The target is a density of 5.85 g/cm³ for ZrTi5N6 (C2/m), within 0.01 g/cm³. The setting to vary is the biaxial strain in the (001) plane. Each run uses PBE in VASP. The available settings are -2, -1, 0, +1 and +2 %. No others can be used.

We start at +2 %. The result is 5.56 g/cm³. The value so far is too low. We know that stretching a crystal usually lowers its density. The next setting is therefore 0 %. It gives 5.70 g/cm³. The linear estimate from the last two runs is about -2.1 %. We run the nearest setting, -2 %. The result is 5.85 g/cm³. That lies within the tolerance. The search took three runs.

All runs from the steps above are collected below in the order in which they were made.

```json
[
  {"strain (%)": 2, "density (g/cm³)": 5.56},
  {"strain (%)": 0, "density (g/cm³)": 5.70},
  {"strain (%)": -2, "density (g/cm³)": 5.85}
]
```